### CdO (rock salt): Young's modulus as controlled by share of Cd replaced by Zn

Using MACE-MPA-0 in MACE, the share of Cd replaced by Zn was adjusted from run to run to bring the Young's modulus of CdO (rock salt) to 126.86 GPa, within 3.00 GPa. The available settings are limited to 0, 25, 50, 75 and 100 %.

At 0 %, the starting point, the result is 113.43 GPa. An undershoot at the very first run, which used the outermost setting, leaves a single direction open. Moving one step in that direction, to 25 %, gives 126.92 GPa. As this is close enough to the target of 126.86 GPa, no further runs were needed.